Which of 12 crystals that contain hafnium has a bulk modulus of 167 GPa, within 6 GPa? We calculate the bulk modulus with PET-OMat-S in UPET, one candidate at a time.

Earlier calculations provide the volume per atom of all candidates, listed here.

\begin{tabular}{lr}
\hline
candidate & volume per atom (Å³) \\
\hline
Hf3NbSi8 (C222) & 15.82 \\
ZrHfTaN3 (P2\_1/m) & 11.50 \\
ZrHfTiN3 (Imm2) & 11.23 \\
Hf4Sn3 (P6/mmm) & 22.34 \\
ZrHfTiMoO8 (P2) & 13.49 \\
Zr2HfTi4TaSi8 (Cm) & 15.94 \\
HfCuSn (P-62m) & 18.73 \\
HfAlPd6 (P4/mmm) & 15.51 \\
HfZn2Ge (P4/mmm) & 16.57 \\
ZrHf2MoC4 (C2/m) & 12.00 \\
ScHfNi4 (F-43m) & 13.65 \\
Hf3TaSi8 (C222) & 15.81 \\
\hline
\end{tabular}

Among crystals that contain hafnium, a larger volume per atom has mostly gone with a lower bulk modulus in earlier results. This guides which candidate to try next.

Starting with Hf3NbSi8, we obtain 143 GPa.

This is too low, so we move to a crystal with a smaller volume per atom: ScHfNi4, with 13.65 Å³. It gives 159 GPa.

A linear estimate from the last two results places the target near a volume per atom of 12.57 Å³. The nearest remaining candidate is ZrHf2MoC4 (12.00 Å³), which yields 251 GPa.

We next take ZrHfTiMoO8, whose volume per atom of 13.49 Å³ is closest to the linear estimate of 13.51 Å³ from the last two results. It gives 169 GPa.

This matches the target of 167 GPa within the tolerance, so this crystal is the one we were looking for, found after four runs.